Among 12 crystals that contain aluminium, one with a band gap of 0.468 eV, within 0.100 eV, is sought. Candidates are calculated one at a time with LDA in CP2K 2026.2.

Values of formation energy for the candidates, taken from earlier calculations:

| candidate | structure | formation energy (eV/atom) |
|---|---|---|
| AlGa2BAs4 | R3m | -0.1454 |
| Al4Sb3As | Pm-3m | -0.0167 |
| AlBSb2 | Amm2 | 0.6622 |
| AlGa3InAsP4 | Cm | -0.3971 |
| AlGa3AsN3 | P3m1 | -0.5256 |
| Al2SeS | P2_1/m | -0.7948 |
| ScAlCu2O4 | P2/m | -2.4375 |
| Al3GaO6 | Cm | -3.0413 |
| Al4As3P | P-43m | -0.5301 |
| Al3SbAsP | P3m1 | -0.3880 |
| AlCuS2 | Amm2 | -0.6310 |
| GaAl3N4 | P-43m | -1.5255 |

Earlier results for crystals that contain aluminium show that a higher formation energy mostly goes with a smaller band gap. This guides the choice among the candidates.

The first candidate is Al2SeS, with a band gap of 1.351 eV.

Since the value is too high, the search moves to a higher formation energy: AlGa2BAs4 (-0.1454 eV/atom), giving 0.228 eV.

The last two results, joined by a straight line, reach the target at a formation energy of about -0.2842 eV/atom. Of the remaining crystals, Al3SbAsP with -0.3880 eV/atom is closest. It gives 0.518 eV.

The result is within the tolerance, and this crystal is the one sought.